Here the search runs over 8 crystals of space group R3m: the aim is a maximum zone-centre phonon frequency without LO shift of 584.65 cm⁻¹, within 10.00 cm⁻¹, and each candidate is calculated on its own with MACE-MPA-0 in MACE 0.3.16.

Earlier calculations already give the bulk modulus of each candidate, as the table below shows.

```
candidate   bulk modulus (GPa)
Sc2Hf3C4N                216.1
In4SbP2N                  61.5
Be4CdTeS4                 67.2
Ga5SbAs2P2                63.7
RbLuAsI                   16.0
Al2In3Sb4P                47.4
LuScO3                   153.2
AlGaCO                   107.5
```

Previous results for crystals of space group R3m suggest a useful rule: where the bulk modulus is higher, the maximum zone-centre phonon frequency without LO shift is mostly higher too. The search makes use of this.

1. First up is Al2In3Sb4P: its maximum zone-centre phonon frequency without LO shift comes out at 388.54 cm⁻¹.
2. Too low, so we turn to a higher bulk modulus, choosing AlGaCO (107.5 GPa), which gives 658.58 cm⁻¹.
3. Joining the last two results with a straight line gives a bulk modulus of about 91.0 GPa for the target, and among the remaining crystals Be4CdTeS4 (67.2 GPa) lies nearest. Its result is 587.94 cm⁻¹.

This crystal is the one the search set out to find.